This section follows a search for the strain along [001] under uniaxial stress that gives TiPd3 (Cu3Au type) a c-axis Drude plasma energy of 2.69 eV, within 0.01 eV, the c-axis Drude plasma energy being calculated with PBEsol in the unnamed code. Only the settings -1.6, -0.8, +0.8 and +1.6 % are open to calculation, which means that the value in question has to be located within this fixed set.

A first calculation at +0.8 % yields 2.66 eV.

This is too low, and since a single run does not show which way to go, a second run is made at -0.8 %. It gives 2.59 eV.

A linear estimate from the last two results places the target at about +1.49 %, so the next run is made at +1.6 %, the closest setting available, and gives 2.69 eV.

The result falls within the tolerance of the target, and the search is complete after three runs.